Task: find the biaxial strain in the (0001) plane at which InSe (P-6m2) has a band gap of 0.40 eV (tolerance 0.03 eV). Calculations are run with optB88-vdW in VASP. Relaxation of the structures had been done with PBE+D3(BJ) in advance. No settings other than -2, -1, 0 and +2 % can be run.

Starting at 0 %, a value of 0.21 eV is found.

Result too low. A second setting, -1 %, is tested to fix the direction. It gives 0.39 eV.

This meets the target of 0.40 eV within the tolerance. No further runs were made.